**Pressure required for a target volume per atom in Ru (hcp)**

The pressure that brings the volume per atom of Ru (hcp) to 13.20 Å³ ± 0.02 Å³ is sought, using PET-OMAD-S in UPET. Permitted settings for the runs are 0, 3, 6 and 9 GPa. Intermediate values are not available.

Starting at 0 GPa gives 13.31 Å³. The value is too high. Since pressure lowers the volume per atom, the next run uses 6 GPa, which gives 13.08 Å³. The last two runs, joined by a straight line, meet the target at roughly 2.9 GPa. The next run is at 3 GPa: 13.19 Å³. This is close enough to 13.20 Å³. The search is complete.